At which strain along [001] under uniaxial stress does the uniaxial stress of Ga2O3 (C2/m) reach 5.2 GPa, within 0.5 GPa? Calculations with MACE-MPA-0 in MACE can answer this. Runs were possible at a fixed set of settings only. These were -2.4, -1.2, +1.2 and +2.4 %.

At -2.4 %, the calculation gives -5.1 GPa. The search tries -1.2 % next and gets -2.5 GPa. The reason for this choice is simple. The value was too low, and more stretching needs more tensile stress.

A linear estimate puts the target at roughly +2.4 %. We try +2.4 %, the nearest setting, and get 4.9 GPa. That meets the target of 5.2 GPa, so the search is over.